**Selecting one of the lead-doped crystals that contain nickel by its substitution energy**

PBEsol calculations in VASP are run on 10 lead-doped crystals that contain nickel, one at a time, until one shows a substitution energy of 2.93 eV within 0.10 eV.

The change in volume per atom of every candidate is known from earlier calculations and listed below.

```json
[
  {"candidate": "Ni2BiAs", "crystal structure": "P-6m2", "defect": "Pb-doped, cell of 32 atoms", "change in volume (%)": -0.29},
  {"candidate": "TiMnNi2O6", "crystal structure": "R3", "defect": "Pb-doped, cell of 40 atoms", "change in volume (%)": 4.64},
  {"candidate": "NiBi", "crystal structure": "NiAs type", "defect": "Pb-doped, cell of 32 atoms", "change in volume (%)": -0.13},
  {"candidate": "ThNi2Ge2", "crystal structure": "I4/mmm", "defect": "Pb-doped, +0.75% biaxial strain in the (001) plane, cell of 25 atoms", "change in volume (%)": 1.66},
  {"candidate": "YNiBi", "crystal structure": "half-Heusler", "defect": "Pb-doped, cell of 24 atoms", "change in volume (%)": 0.32},
  {"candidate": "AlNi2AuSb2", "crystal structure": "R3m", "defect": "Pb-doped, cell of 24 atoms", "change in volume (%)": 0.83},
  {"candidate": "LuNiBi", "crystal structure": "I-4m2", "defect": "Pb-doped, −1% biaxial strain in the (001) plane, cell of 24 atoms", "change in volume (%)": 0.20},
  {"candidate": "NiSi2", "crystal structure": "fluorite", "defect": "Pb-doped, cell of 48 atoms", "change in volume (%)": 5.00},
  {"candidate": "In3Ni2", "crystal structure": "P-3m1", "defect": "Pb-doped, cell of 30 atoms", "change in volume (%)": 0.78},
  {"candidate": "MgNi2Sb", "crystal structure": "Heusler", "defect": "Pb-doped, cell of 32 atoms", "change in volume (%)": 0.73}
]
```

Earlier calculations on lead-doped crystals that contain nickel show changes in volume per atom and substitution energies rising mostly together: a larger change in volume per atom tends to come with a higher substitution energy. The search relies on this.

Pb-doped NiSi2 is calculated first and gives 6.16 eV.

Since the value exceeds the target, we pick Pb-doped ThNi2Ge2, with a smaller change in volume per atom of 1.66 %. Its result is 1.45 eV.

This is too low, so the next candidate has a larger change in volume per atom: Pb-doped TiMnNi2O6, at 4.64 %. It gives 1.53 eV.

The search is complete without a hit. Its guiding rule, applied to the results, places the change in volume per atom of the wanted crystal between 4.64 % and 5.00 %. All untried candidates fall outside this window. The closest value, 1.53 eV, was found for Pb-doped TiMnNi2O6.